### Target elastic constant C44 in crystals that contain nitrogen: candidate search

Among 12 crystals that contain nitrogen, one with an elastic constant C44 of 51.99 GPa ± 5.00 GPa is sought. Each candidate is calculated in turn, using LDA in SIESTA.

The table below lists the formation energy of every candidate, taken from earlier calculations.

\begin{tabular}{lrr}
\hline
candidate & structure & formation energy (eV/atom) \\
\hline
CdSiN2 & R3m & -0.5594 \\
GaInAsN & P3m1 & -0.2733 \\
ZrHf3N4 & Pm-3m & -2.4378 \\
AlN & wurtzite & -1.9209 \\
ZrHfN2 & P4/mmm & -2.4093 \\
LiAgSnN2 & P-4m2 & 0.0145 \\
Zr2CN & P4/mmm & -1.7476 \\
HfTi3N4 & Pm-3m & -2.3832 \\
GaInN2 & P3m1 & -0.5627 \\
YSc2InN4 & P4/mmm & -1.8393 \\
Hf2BrN2Cl & R3m & -2.3509 \\
ZrN & rock salt & -2.4134 \\
\hline
\end{tabular}

The choice relies on earlier results for crystals that contain nitrogen: where the formation energy is higher, the elastic constant C44 is mostly lower.

1. Candidate 1, GaInAsN: elastic constant C44 30.54 GPa.
2. The value is too low. GaInN2, with a lower formation energy of -0.5627 eV/atom, comes next and gives 59.12 GPa.
3. Linear estimate: target at formation energy ≈ -0.4905 eV/atom. The closest remaining candidate, CdSiN2 at -0.5594 eV/atom, gives 48.81 GPa.

With a target of 51.99 GPa, this crystal meets the criterion, and no further crystals are needed.